### Volume per atom of WSnO5 (I4mm) as a function of pressure

Calculations with SevenNet-0 in SevenNet are used to find a suitable pressure for WSnO5 (I4mm). The target is a volume per atom of 19.364 Å³. The tolerance is 0.200 Å³. The available settings are limited to 0, 5, 10, 15 and 20 GPa.

At 15 GPa, the first run gives 16.115 Å³.
The value so far is too low. Since pressure lowers the volume per atom, the next setting is taken from the side this points to. That setting is 10 GPa. It gives 17.107 Å³.
The last two results define a straight line. This line meets the target at about -1.4 GPa. The next run uses the nearest setting, 0 GPa, and gives 19.371 Å³.
The target of 19.364 Å³ is met at 0 GPa, with 19.371 Å³.